The hunt through crystals that contain beryllium for a given elastic constant C11

One by one, 13 crystals that contain beryllium can be calculated with PBEsol in VASP 6.6.1. The question is which of them has an elastic constant C11 of 577.11 GPa, within 10.00 GPa. Earlier calculations supply one number per candidate, the volume per atom:

```
candidate      structure  volume per atom (Å³)
Be2C        antifluorite                   6.7
LiBePS4              I-4                  18.7
BeF2              P3_121                  11.3
BeCd2Te2S          I-4m2                  26.7
ZrBeSi          P6_3/mmc                  14.3
ZnBe3SeS3            R3m                  16.1
BePd2             I4/mmm                  12.1
BeCu           CsCl type                   9.5
BeCd3Se2S2          P3m1                  23.6
Be2Ge       antifluorite                  12.6
BeAl2SiN4          I-42m                   9.4
Be3Ni         Cu3Au type                   8.3
ZnBe3Se2S2           R3m                  16.8
```

Among crystals that contain beryllium, a larger volume per atom has mostly gone with a lower elastic constant C11 in earlier results, and the search uses this to pick candidates. The first candidate is LiBePS4, with an elastic constant C11 of 64.57 GPa. The result lies below the target. We move to a crystal with a smaller volume per atom, Be3Ni (8.3 Å³), and get 187.40 GPa. The value is below the target, so the next choice is Be2C, with a smaller volume per atom of 6.7 Å³, and it gives 578.00 GPa. The value lies within the tolerance, which makes this crystal the answer to the search.